This entry searches 10 single layers for an ionisation energy of 8.2 eV, allowing a deviation of 0.1 eV. Each candidate is calculated separately with HSE06@PBE in GPAW 26.7.0. Before these calculations, the structures were relaxed with a different method, PBE+D3(BJ). Listed below is the band gap of each candidate, as found in earlier calculations.

\begin{tabular}{lr}
\hline
candidate & band gap (eV) \\
\hline
Hf2Se3S & 1.4 \\
WMoO4 & 1.9 \\
CaCdBr4 & 4.5 \\
SnSe2 & 1.4 \\
PtO2 & 3.2 \\
WMo3S8 & 2.4 \\
SnS2 & 2.4 \\
SnO2 & 4.2 \\
LiIO4 & 4.7 \\
ZnSnBr6 & 3.1 \\
\hline
\end{tabular}

Within single layers, earlier calculations show that a higher ionisation energy mostly accompanies a larger band gap. Candidates are chosen with this in mind.

Starting with ZnSnBr6, one obtains an ionisation energy of 8.0 eV. Since the value is too low, PtO2 is calculated next, its band gap (3.2 eV) being larger. The result is 8.2 eV. This crystal is the one sought, and the search concludes after two runs.